Adjusting pressure to reach a target lattice parameter a for Al4In2Sb5N (P3m1)

This section describes a search for the pressure at which the calculated lattice parameter a of Al4In2Sb5N (P3m1) equals 4.119 Å within 0.008 Å. All runs used LDA as implemented in SIESTA. Runs are available at 0, 1.5, 3, 4.5 and 6 GPa and at no other settings.

At 0 GPa, the calculated value is 4.241 Å. The value obtained so far is too high. Since pressure usually shortens the lattice parameters, the next run was made at 1.5 GPa, which gives 4.198 Å. The last two values, joined by a straight line, point to about 4.3 GPa. Since 4.5 GPa is the closest available setting, it was used next and gives 4.120 Å. This meets the target within the tolerance, and the search is therefore complete.